This section searches for the biaxial strain in the (100) plane that brings the strain normal to the plane of Cu3SbS4 (I-42m) to 1.7 %, to within 0.4 %, using PET-OMat-S calculations in UPET 0.3.1. Calculations can be run only at the settings -3, -1.5, +1.5 and +3 %, so the answer has to be taken from among these values.

A first run is made at +3 %. It gives -4.1 %. Here the value is too low, and a crystal that is stretched in a plane usually gets thinner across it. This points to +1.5 % as the next setting, which yields -2.0 %. Drawing a straight line through the two latest points puts the target at roughly -1.1 %. At -1.5 %, the nearest available setting, the result is 2.0 %. The result lies within the tolerance, and the search stops here.